The strain along [001] under uniaxial stress at which ScTaPb2O6 (Amm2) reaches a given density

This part of the data set asks at which strain along [001] under uniaxial stress the density of ScTaPb2O6 (Amm2) reaches 8.61 g/cm³, within 0.01 g/cm³. The answer comes from calculations with MACE-MPA-0 in MACE. Calculations exist at -1, -0.5, 0, +0.5 and +1 %. Settings in between were not run.

The first run, at 0 %, gives 8.55 g/cm³.

The current value is too low, and stretching a crystal usually lowers its density. The search therefore moves to -1 %, which gives 8.61 g/cm³.

The result is within the tolerance, so the search stops here.